The aim here is a mean nearest-neighbour distance of 2.7196 Å for AgW2 (Fmmm), accurate to 0.0006 Å, and the setting to vary is the strain along [100] under uniaxial stress. All runs use PBE in Quantum ESPRESSO 7.5. The calculations are limited to a fixed set of settings, namely -1.5, -0.75, 0, +0.75 and +1.5 %, and no values in between are available.

The first run, at 0 %, gives 2.7250 Å. The value so far is too high. Since stretching a crystal usually moves its atoms apart, the next setting should lie on the side this indicates, and so we take −0.75 %, which gives 2.7220 Å. A linear estimate from the last two runs puts the target at roughly −1.35 %. The nearest setting is −1.5 %, which gives 2.7196 Å. With 2.7196 Å at −1.5 %, the target is met. In total we needed three runs.